Our goal is a crystal with a mean nearest-neighbour distance of 2.4848 Å, within 0.0200 Å, chosen from 12 crystals of space group R3m. The calculations use GFN1-xTB in tblite, and we run them for one candidate at a time. The following table gives the mean atomic mass of each candidate. These values are known before the search begins.

| candidate | mean atomic mass (u) |
|---|---|
| Al5SbAs2P2 | 47 |
| AlGaIn2AsP3 | 62 |
| Ti3VC2N2 | 31 |
| B2AsN | 28 |
| TiVCN | 31 |
| Ge4PbC5 | 56 |
| Ga7As2P5 | 57 |
| Si9Sn | 37 |
| Ga7Sb2As2P3 | 70 |
| CuAgBr2 | 83 |
| Al3In5P8 | 56 |
| AlGa3SbP3 | 56 |

Among crystals of space group R3m, a higher mean atomic mass mostly goes together with a larger mean nearest-neighbour distance, as earlier results show. This gives us a useful hint for choosing the next candidate.

We begin the search with Al5SbAs2P2. The result is 2.3957 Å. Since the value is too low, a crystal with a higher mean atomic mass is chosen next. This is Ge4PbC5, with 56 u, and it gives 2.0039 Å. The result for Ge4PbC5 does not follow the rule of thumb and moves away from the target. So we should not rely on the mean atomic mass alone. The search continues. Since the value is too low, a crystal with a higher mean atomic mass is chosen next. This is CuAgBr2, with 83 u, and it gives 2.5592 Å. To bring the value down, a crystal with a lower mean atomic mass is needed. Ga7Sb2As2P3, with a mean atomic mass of 70 u, gives 2.4902 Å. This falls within the tolerance, so the search is complete after four runs, and this crystal is our answer.